### WMoSeS3 (P3m1): setting the band gap by strain along [0001] under uniaxial stress

We want to know at what strain along [0001] under uniaxial stress the band gap of WMoSeS3 (P3m1) comes to 1.02 eV, give or take 0.01 eV. To find out, we run GFN1-xTB in tblite 0.8.0. You can pick from -3.6, -2.4, -1.2 and 0 %, and no other settings are possible for the runs.

The first setting is -3.6 %, which gives 0.98 eV.

The first run used the setting at one end of the range, and its result was too low. That leaves only the settings on one side, so the next run uses -2.4 %, which gives 1.02 eV. The result lies within the tolerance, which completes the search.